Calculations with EAM in LAMMPS 22 Jul 2025 are carried out at several settings of thickness of a film with (110) faces in order to determine where the mean nearest-neighbour distance of TaW (CsCl type) reaches 2.7715 Å, within 0.0006 Å. Calculations are available only at the following settings: 6.9, 9.2, 11.5 and 13.8 Å.

The first run, at 11.5 Å, gives 2.7676 Å. This is too low. Since a single run does not show in which direction to move, a second run is made at 9.2 Å, giving 2.7641 Å. Since the previous step led away from the target, the setting is moved to the other side, to 13.8 Å, where the result is 2.7714 Å. This value agrees with the target of 2.7715 Å within the tolerance, so no further run is required.

All runs discussed in this section are collected in the following table, ordered as they were made.

```
thickness (Å)  mean nearest-neighbour distance (Å)
11.5                                        2.7676
9.2                                         2.7641
13.8                                        2.7714
```